I am looking for a crystal among 13 crystals of space group I4/mmm whose effective hole mass is 0.50 mₑ, give or take 0.03 mₑ. Each candidate is calculated separately with LDA in VASP. The table below lists the band gap of each candidate from earlier calculations.

```
candidate	band gap (eV)
Th2SeN2	1.687
Li3ICl2	4.467
C	2.259
KLi2BN2	3.469
GaIn2N3	0.387
MgZn2O3	1.730
Ca2GeO4	3.391
SrCaTi4Sn2O12	1.242
Li2P2C	0.805
Li2CN2	3.428
Ca4P2O	1.012
Th2TeN2	1.456
Sr2ZrO4	3.143
```

For crystals of space group I4/mmm, earlier results link a larger band gap to a larger effective hole mass in most cases. That guided which candidate I took.

1. For Th2TeN2, the first candidate, I get 0.34 mₑ.
2. Below the target, so next comes C, whose band gap is larger at 2.259 eV. It gives 0.51 mₑ.

The result meets the target value 0.50 mₑ, so this is the crystal I was looking for.